Locating the pressure at which Si5Ge3 (P-43m) reaches a set lattice parameter a

At which pressure does the lattice parameter a of Si5Ge3 (P-43m) reach 5.4833 Å, within 0.0020 Å? We answer this with Tersoff calculations in LAMMPS 22 Jul 2025. Calculations can be done at 0, 0.5, 1, 1.5 and 2 GPa only, which sets the resolution of the answer.

The first run, at 0 GPa, gives 5.5138 Å. The current result is too high, and pressure usually shortens the lattice parameters. The search accordingly continues with 0.5 GPa and obtains 5.5036 Å. From the last two runs, a linear estimate gives 1.50 GPa. At 1.5 GPa, the closest available setting, the result is 5.4840 Å. The result is close enough to 5.4833 Å, and no further runs are needed.